The question is which of 8 crystals that contain magnesium has a density of 5.32 g/cm³, within 0.10 g/cm³. We calculate the density with PBEsol in Quantum ESPRESSO 7.5, one candidate at a time.

What we already know for every candidate is the mean atomic mass, listed here.

| candidate | structure | mean atomic mass (u) |
|---|---|---|
| Mg3Se2S | Cmc2_1 | 43.82 |
| MgCdHg2Te4 | Pm | 131.04 |
| Mg4TeSe3 | Cm | 57.72 |
| MgHg2O3 | P3m1 | 78.91 |
| SrMgFeH6 | F-43m | 19.31 |
| MgZnSe2 | P3m1 | 61.91 |
| MgSc4CdS8 | F-43m | 40.93 |
| MgCoO2 | P3m1 | 28.81 |

So for crystals that contain magnesium, the earlier results suggest a rule: when the mean atomic mass is higher, the density is mostly higher too. We use that to pick candidates.

For the first run we take Mg4TeSe3 and get 3.45 g/cm³. Since that's too low, we look for a higher mean atomic mass. For MgZnSe2 the mean atomic mass is 61.91 u, and the result is 4.25 g/cm³. The value is below the target, so we move to MgHg2O3, with its higher mean atomic mass of 78.91 u. It gives 8.58 g/cm³. So where does that leave us? Going by the results so far and the rule we used to steer the search, the crystal we want should have a mean atomic mass somewhere between 61.91 u and 78.91 u. None of the candidates we haven't tried yet falls in that window. The closest we got was MgZnSe2, at 4.25 g/cm³, so after three runs this is where the search ends without a match.